# Going through films that contain aluminium for one with the wanted electron affinity

Task: among 9 films that contain aluminium, find one with an electron affinity of 3.841 eV to within 0.070 eV. Candidates are calculated one after another with SCAN in VASP 6.6.1. All geometries had been relaxed with PBEsol before this step.

The table below gives the band gap of each candidate, taken from earlier calculations.

\begin{tabular}{lrrr}
\hline
candidate & crystal structure & film & band gap (eV) \\
\hline
Sc3Al2N5(001) & Immm & 15.2 Å & 0.953 \\
AlIn2Sb3(11-20) & P3m1 & 9.1 Å & 0.874 \\
Sc3AlN4(11-20) & R-3m & 7.8 Å & 0.510 \\
Al5GaSeC3S2(10-10) & – & 10 Å, Ga at the surface & 1.715 \\
AlIn2Cu3O6(100) & C2/m & 7.0 Å & 0.221 \\
AlAs(10-10) & wurtzite & 13.9 Å & 1.755 \\
ScAl3O6(0001) & – & 9 Å, Sc at the surface & 2.247 \\
AlGa2In2As5(010) & Cm & 4.1 Å & 1.795 \\
Al3GaO6(0001) & – & 9 Å, Ga at the surface & 4.513 \\
\hline
\end{tabular}

For films that contain aluminium, past results show band gap and electron affinity mostly moving in opposite directions: a larger band gap, a smaller electron affinity. That steers the search. We started with AlGa2In2As5(010). Its electron affinity comes out at 3.659 eV. That falls short. Trying a smaller band gap with AlAs(10-10) (1.755 eV) gives 3.833 eV. That matches 3.841 eV within the tolerance, so this is our crystal.